### Which of the crystals that contain hafnium has the wanted formation energy

The aim is to find, among 11 crystals that contain hafnium, one with a formation energy of −0.809 eV/atom, within a tolerance of 0.100 eV/atom. The calculations use PBEsol in VASP and are done one candidate at a time. The table below lists the volume per atom of each candidate, taken from earlier calculations.

| candidate | structure | volume per atom (Å³) |
|---|---|---|
| HfSi2SnC2 | Imm2 | 14.7 |
| HfAlNi | P-62m | 15.2 |
| HfSnPb2O6 | Fm-3m | 13.7 |
| HfTiAl4O10 | Amm2 | 10.6 |
| HfTa2VO8 | C222 | 12.8 |
| HfPbO3 | I4/mcm | 13.7 |
| Hf4CN | Cmmm | 15.5 |
| HfNbPb2O6 | I4mm | 13.6 |
| Hf2Ti2ZnAu | Cm | 17.7 |
| HfTi | C2 | 19.1 |
| HfSnO3 | P4mm | 13.9 |

Earlier results for crystals that contain hafnium show that those with a larger volume per atom mostly have a higher formation energy. This guides the choice of the next candidate. Starting with HfTa2VO8, we obtain −2.894 eV/atom. Since the value falls short of the target, Hf4CN was taken next because of its larger volume per atom of 15.5 Å³. The result is −1.050 eV/atom. The value lies below the target. The next candidate, Hf2Ti2ZnAu, has a larger volume per atom of 17.7 Å³ and yields −0.292 eV/atom. No candidate was found. Going by the results collected and the rule used to choose candidates, a crystal that meets the target would have a volume per atom between 15.5 Å³ and 17.7 Å³. None of the candidates still untried falls there. The best result, −1.050 eV/atom, belongs to Hf4CN.